Finding the strain along [0001] under uniaxial stress that gives ZrN (NiAs type) the wanted mean nearest-neighbour distance

We seek the strain along [0001] under uniaxial stress at which ZrN (NiAs type) attains a mean nearest-neighbour distance of 2.2954 Å to within 0.0004 Å, determining it through r2SCAN calculations in VASP 6.6.1. Only the settings -0.5, 0, +0.5 and +1 % are accessible to the calculations, which restricts the comparison to these points.

A calculation at +1 % provides the starting value of 2.3008 Å.
The result so far was too high, and since stretching a crystal usually moves its atoms apart, the next run used +0.5 %, which gave 2.2980 Å.
Linear estimation from the two most recent results places the target near +0.04 %. The closest setting on offer is 0 %, where the result is 2.2952 Å.
This lies within the tolerance, and the search ended there.